## Finding the biaxial strain in the (010) plane that gives Si6GeSn (Cm) a chosen density

Our task is to find the biaxial strain in the (010) plane that brings the density of Si6GeSn (Cm) to 3.303 g/cm³, within 0.006 g/cm³. Each trial is a calculation with PET-MAD-S 1.6, run in UPET. The choice is restricted. Runs are possible at -0.8, 0, +0.8 and +1.6 %, and not at values in between.

Our first run is at 0 %. It yields 3.378 g/cm³.

Here the result is too high. Since stretching a crystal usually lowers its density, we can tell where to look rather than guess. The next run uses +1.6 %, and it yields 3.303 g/cm³. This is within the tolerance of the target, so the search ends after two runs.